### Determination of the biaxial strain in the (0001) plane at which SiGe3O8 (R-3) reaches a specified band gap

At which biaxial strain in the (0001) plane does the band gap of SiGe3O8 (R-3) come to 1.852 eV, to within 0.040 eV? Calculations with PBEsol in Quantum ESPRESSO are used to answer this. Calculations are available only at the following settings: -2.4, -1.2, 0, +1.2 and +2.4 %.

The initial setting is -2.4 %, and the corresponding result is 2.016 eV.

At the extreme setting used first, the value was too high. This leaves only the settings on one side to be tried. The run at 0 % gives 1.709 eV.

Linear estimation from the two latest results suggests a setting of about -1.1 %. The nearest one available, -1.2 %, returns 1.861 eV.

The deviation from the target is within the tolerance, and the search stops here.